A target work function of 4.404 eV, with a tolerance of 0.005 eV, is set for NbWSi4 (Cmmm). The required thickness of a film with (010) faces is located by calculations with PBE in CP2K. Only the settings 4, 8, 12.1 and 16.1 Å are available for runs.

A value of 4.551 eV results from the initial run at 4 Å. 12.1 Å was chosen next and gave 4.405 eV. It was selected because the first run, made at an extreme setting, gave a value that was too high, which leaves only the settings on one side. The result is close enough to 4.404 eV, so the search is ended. In total, two runs were made.